The question here is which of 14 crystals of space group P-43m has a Young's modulus of 141.3 GPa, within 7.0 GPa. I calculated the Young's modulus for one candidate at a time with PBEsol in VASP. The mean nearest-neighbour distance of each candidate is known from earlier calculations and is listed in the following table.

```
candidate,mean nearest-neighbour distance (Å)
Be4Se3S,2.1605
MgZn3O4,1.9698
Al4AsN3,2.0108
Ga4As3N,2.1989
BaNa3LuSe4,2.8149
Na7LiS4,2.7522
Ta3NbRu4Sb4,2.6502
Mg3HgSe4,2.5808
Ga3AlN4,1.9148
Mg4VN4,2.0437
Hg3PbSe4,2.7070
NbCu3Te4,2.5858
Al4Sb3P,2.5177
Mg4Ni3AgSb4,2.6275
```

For crystals of space group P-43m, earlier results indicate that the Young's modulus is mostly lower where the mean nearest-neighbour distance is larger. I chose the candidates accordingly. I began with Ga3AlN4, which gave 274.6 GPa. The value was too high. Al4Sb3P has a larger mean nearest-neighbour distance (2.5177 Å) and gave 81.1 GPa. With the result too low, a smaller mean nearest-neighbour distance was called for, and Ga4As3N (2.1989 Å) came next, giving 112.0 GPa. To bring the value up, I chose Mg4VN4, whose mean nearest-neighbour distance is smaller at 2.0437 Å. Its result was 196.7 GPa. I estimated the required mean nearest-neighbour distance at about 2.1452 Å with a straight line through the last two points. Be4Se3S, at 2.1605 Å, was the closest match left and gave 138.0 GPa. The calculation for Be4Se3S gave 138.0 GPa, which meets the target of 141.3 GPa.